The aim was to find the pressure for which Si2GeN4 (Pm) has a lattice parameter a of 7.7383 Å, to a tolerance of 0.0040 Å. Calculations were carried out with PBEsol in VASP 6.6.1. Runs are available at 0, 1.5, 3, 4.5 and 6 GPa and at no other settings.

We began at 0 GPa, which yielded 7.7579 Å. The value obtained so far was too high. Since pressure usually shortens the lattice parameters, the next run used 3 GPa, which gave 7.7198 Å. A straight line through the last two points reaches the target at about 1.5 GPa. The nearest available setting is 1.5 GPa, which gave 7.7389 Å. The result is within the tolerance, and no further runs were needed. In total the search took three runs.

For reference, the runs described above are summarised below in chronological order.

```
pressure (GPa)   a (Å)
0               7.7579
3               7.7198
1.5             7.7389
```